Finding the biaxial strain in the (0001) plane that gives Si3Ge3N8 (R3) the wanted minimum direct gap

We're searching for the biaxial strain in the (0001) plane that gives Si3Ge3N8 (R3) a minimum direct gap of 2.63 eV, plus or minus 0.04 eV, by running PBE in Quantum ESPRESSO at several settings. The set of possible runs is limited to 0, +0.75, +1.5 and +2.25 %.

Starting at +0.75 %, the result is 2.74 eV. We're above the target, and from one run we can't see which way to go. The next run, at +1.5 %, gives 2.55 eV. Neither +0.75 % nor +1.5 % gives a result within the tolerance of the goal, even though 2.63 eV lies between them and they are neighbours. The closer one is +1.5 %, which gives 2.55 eV. Interpolating linearly between the two results, we would expect to reach the target at about +1.18 %.